The question is at which pressure the volume per atom of ZnO (wurtzite) comes to 11.75 Å³, within 0.05 Å³. It is settled by PET-OMat-S calculations run in UPET. The settings open to us are limited to 0, 4, 8 and 12 GPa.

Starting at 12 GPa: 11.47 Å³.
Next run: 4 GPa, chosen because the value is too low and pressure lowers the volume per atom. It gives 12.05 Å³.
A linear estimate from the last two runs points to about 8.1 GPa. The closest available setting, 8 GPa, gives 11.74 Å³.
The search ends with this run, as the result lies within the tolerance.

Full run list, in order:

| pressure (GPa) | volume per atom (Å³) |
|---|---|
| 12 | 11.47 |
| 4 | 12.05 |
| 8 | 11.74 |